### The pressure at which GaTe (P6_3/mmc) reaches a given lattice parameter a

The runs below search for the pressure that gives GaTe (P6_3/mmc) a lattice parameter a of 3.9665 Å, allowing 0.0090 Å either way. They were done with r2SCAN+D3(BJ) in VASP. Calculations exist at 0, 2, 4, 6 and 8 GPa. Settings in between were not run.

The first run, at 6 GPa, gives 3.9218 Å. We know that pressure usually shortens the lattice parameters. With the value so far too low, the next run is placed at 2 GPa. It gives 4.0112 Å.

Following a straight line through the two most recent runs, the target would be met at roughly 4.0 GPa. At 4 GPa, the nearest setting, the result is 3.9625 Å. The result is within the tolerance, so the search stops here.